We look for a crystal among 9 sheets that contain sulfur with an electron affinity of 3.89 eV, to within 0.05 eV. Each candidate is calculated separately, using rev-vdW-DF2 in CP2K. The crystal structures were relaxed beforehand with PBE+D3(BJ), a different method from the one used for these values.

For each candidate, the band gap is already available from earlier calculations. The values are as follows.

| candidate | form | band gap (eV) |
|---|---|---|
| PtS2 | 3 layers | 0.6 |
| MoS2 | single layer | 1.8 |
| HfS2 | 5 layers | 1.0 |
| W2Se3S | 2 layers | 1.3 |
| ReSeS | single layer | 1.4 |
| ZrHf2Se4S2 | 2 layers | 0.5 |
| ZnPS3 | 2 layers | 2.0 |
| W2MoS6 | single layer | 1.9 |
| Zr2HfS6 | 2 layers | 1.0 |

For sheets that contain sulfur, earlier results suggest that the electron affinity is mostly smaller when the band gap is larger. The choice of candidates follows this trend.

For the first candidate, ZrHf2Se4S2, the calculation gives 5.37 eV. Too high, so we choose a larger band gap. The next candidate is MoS2 (1.8 eV), which gives 4.31 eV. The result is above the target. We move to a crystal with a larger band gap, ZnPS3 at 2.0 eV, and obtain 3.91 eV. That settles it after three runs: this crystal is the one we were looking for.